**Selecting a crystal by density of states near the Fermi level from films with (110) faces that contain oxygen**

Among 10 films with (110) faces that contain oxygen, which one reaches a density of states near the Fermi level of 1.005 states/eV per atom within 0.020 states/eV per atom? PBEsol calculations in VASP 6.6.1 test one candidate at a time. Each candidate's mean nearest-neighbour distance, as found in earlier calculations, appears in the table below.

<table>
<tr><th>candidate</th><th>crystal structure</th><th>film</th><th>mean nearest-neighbour distance (Å)</th></tr>
<tr><td>NaLiO4(110)</td><td>P2/m</td><td>5.1 Å</td><td>1.6238</td></tr>
<tr><td>LaO(110)</td><td>rock salt</td><td>7.2 Å</td><td>2.4341</td></tr>
<tr><td>RhO2(110)</td><td>rutile</td><td>6.3 Å</td><td>1.9339</td></tr>
<tr><td>HfTi2N2O(110)</td><td>I4mm</td><td>8.7 Å</td><td>2.0859</td></tr>
<tr><td>Zn2NiO3(110)</td><td>–</td><td>9 Å, Ni at the surface</td><td>2.0143</td></tr>
<tr><td>ZnCuO2(110)</td><td>Pmma</td><td>3.9 Å</td><td>1.9269</td></tr>
<tr><td>Cu2SeO(110)</td><td>–</td><td>8 Å, O at the surface</td><td>2.0288</td></tr>
<tr><td>CuAgO4(110)</td><td>Imma</td><td>8.1 Å</td><td>1.8273</td></tr>
<tr><td>CuPtO2(110)</td><td>Pmna</td><td>8.2 Å</td><td>1.9261</td></tr>
<tr><td>Zn2FeO3(110)</td><td>–</td><td>9 Å, Fe at the surface</td><td>2.0689</td></tr>
</table>

Earlier results for films with (110) faces that contain oxygen show that those with a larger mean nearest-neighbour distance mostly have a lower density of states near the Fermi level. This guides the choice among the candidates.

1. The first candidate is CuAgO4(110), with a density of states near the Fermi level of 0.896 states/eV per atom.
2. The value is too low. With a smaller mean nearest-neighbour distance of 1.6238 Å, NaLiO4(110) is next and gives 1.002 states/eV per atom.

Its result meets the target of 1.005 states/eV per atom within the tolerance, and the search among the crystals ends.